I looked among 10 crystals of space group P3m1 for a transverse speed of sound of 3.995 km/s, within 0.100 km/s. The transverse speed of sound was calculated for one candidate after another, with PBEsol in VASP 6.6.1.

For all candidates, the mean atomic mass was known beforehand. It is listed here.

| candidate | mean atomic mass (u) |
|---|---|
| Mg6TeS5 | 36 |
| ZnCdNiSn | 89 |
| InCuSe2 | 84 |
| Al3Ga3Sb5As | 81 |
| Al2SbP | 52 |
| ScAl2GaN4 | 28 |
| In3SbPN | 85 |
| AlGaBP3 | 33 |
| Si2Ge | 43 |
| Hg6SeS5 | 120 |

For crystals of space group P3m1, earlier results indicate that a higher mean atomic mass mostly goes with a smaller value of transverse speed of sound, and I chose the candidates with this in mind.

My first calculation was for In3SbPN. The result is 1.951 km/s. Too low, so I looked for a lower mean atomic mass and took AlGaBP3 (33 u). The result is 4.331 km/s. A straight line through the last two results puts the target at a mean atomic mass of about 40 u. Of the remaining candidates, Si2Ge comes closest (43 u), and it gives 4.157 km/s. The linear estimate from the last two results is a mean atomic mass of about 52 u. Among the remaining crystals, Al2SbP with 52 u is nearest, and its result is 3.122 km/s. After four runs, the search ends without a match. From the results so far and the rule that guided the search, I expected the wanted crystal to have a mean atomic mass between 43 u and 52 u, but none of the untried candidates falls in that range. The closest result was that of Si2Ge, at 4.157 km/s.